The target here is an in-plane stress of 2.543 GPa for NiPt3Si4 (Pm), accepted within 0.600 GPa. Runs at different values of the biaxial strain in the (001) plane are calculated with MACE-MPA-0 in MACE until one meets it. The set of settings for which runs can be carried out is fixed to -2.4, -1.2, +1.2 and +2.4 %.

At −1.2 %, the first calculation gives −3.064 GPa. The current result is too low. Since more stretching needs more tensile stress, the next setting is chosen on the side that corrects this, which is +1.2 %. It gives 2.761 GPa. This value matches 2.543 GPa within the tolerance, which ends the search.